To find a crystal with an electron affinity of 1.21 eV within 0.10 eV among 8 films with (110) faces, candidates are calculated one after another with HSE06@PBE in GPAW. The crystal structures had been relaxed beforehand with PBE. The following table collects the band gap of each candidate from earlier calculations.

| candidate | crystal structure | film | band gap (eV) |
|---|---|---|---|
| In2Si2O7(110) | C2/m | 10.5 Å | 3.9 |
| LiZnN(110) | half-Heusler | 5.2 Å | 1.5 |
| SnO2(110) | rutile | 10.2 Å | 2.1 |
| BaSrCl2F2(110) | Imma | 6.5 Å | 6.3 |
| HfO2(110) | I4_1/amd | 7.1 Å | 5.0 |
| GaP(110) | zinc blende | 9.7 Å | 1.7 |
| SiC(110) | zinc blende | 6.2 Å, H-capped | 3.4 |
| GaN(110) | zinc blende | 9.7 Å | 2.6 |

Among films with (110) faces, a larger band gap mostly goes with a smaller electron affinity, according to earlier results. The search uses this trend to pick the next candidate.

The search opens with SiC(110), at 2.33 eV.

A value that is too high calls for a larger band gap, so In2Si2O7(110), whose band gap is 3.9 eV, is calculated next, giving 4.80 eV.

The result for In2Si2O7(110) moved away from the target, against the rule of thumb, so the band gap is not all that matters. The search continues. A value that is too high calls for a larger band gap, so BaSrCl2F2(110), whose band gap is 6.3 eV, is calculated next, giving 1.25 eV.

This is the crystal that matches 1.21 eV, found after three runs.